At which share of In replaced by Ga does the lattice parameter c of ScInN2 (P3m1) reach 5.55 Å, within 0.01 Å? This is answered by calculations with PBE in Quantum ESPRESSO 7.5. Calculations are available only at the following settings: 0, 33.3, 66.7 and 100 %.

We begin at 100 %, which yields 5.30 Å. Since the first run sat at the end of the available range and fell short of the target, the remaining candidates all lie on one side. 66.7 % is taken next and yields 5.35 Å. Continuing in the same direction, the next run is at 33.3 %, giving 5.43 Å. The change was in the right direction but too small. Going on to 0 % gives 5.55 Å. This meets the target of 5.55 Å within the tolerance. The search is complete.